Finding the pressure that gives Rh (fcc) the wanted volume per atom

My target is a volume per atom of 12.75 Å³ for Rh (fcc), with a tolerance of 0.04 Å³. I vary the pressure and calculate each setting with PBEsol in Quantum ESPRESSO. I can only run calculations at the following settings: 0, 5, 10, 15 and 20 GPa.

At 0 GPa I get 13.53 Å³. The value so far was too high. Since pressure lowers the volume per atom, I moved to 10 GPa, on the side this points to, and obtained 13.12 Å³. Drawing a straight line through the last two results, I estimate the target at roughly 19.0 GPa. I ran the closest available setting, 20 GPa, and got 12.77 Å³. This meets the target within the tolerance, so I concluded the search after three runs.